The task is to find a biaxial strain in the (10-10) plane for Cr2O3 (R-3c). At that biaxial strain in the (10-10) plane, the band gap should be 1.473 eV, within 0.004 eV. Calculations with WC in SIESTA 5.4.2 answer this. A separate method was used for the structures. They were relaxed with r2SCAN first. The settings at which a calculation may be performed are restricted to -2, -1, 0, +1 and +2 %.

Start at 0 %. The result is 1.559 eV. This is too high. One run does not show which way to go. So the second run is at +2 %. It gives 1.473 eV. The target is met within the tolerance. That ends the search after two runs.